Exercise: at which biaxial strain in the (001) plane does the volume per atom of GaInP2 (P-4m2) reach 23.89 Å³, within 0.06 Å³? We answer this with PBE calculations in VASP. Consider only -1.5, 0, +1.5 and +3 %, since runs at any other setting are not possible here.

The first run, at 0 %, gives 23.54 Å³. With the value too low, the next setting is chosen on the side indicated by the fact that stretching a crystal usually gives it more volume. This is +1.5 %, and the result is 23.90 Å³. The value is accepted. In total, two runs were made.